At which biaxial strain in the (001) plane does the density of LaS (rock salt) equal 5.464 g/cm³, within 0.010 g/cm³? PET-MAD-S 1.6 calculations in UPET 0.3.1 are used to answer this. Runs are available at 0, +1, +2 and +3 % and at no intermediate or further settings.

A first run at 0 % results in 5.543 g/cm³. The result so far is too high. Since stretching a crystal usually lowers its density, the next run used +1 %, which gave 5.458 g/cm³. This is sufficiently close to the target of 5.464 g/cm³, so the search ends after two runs.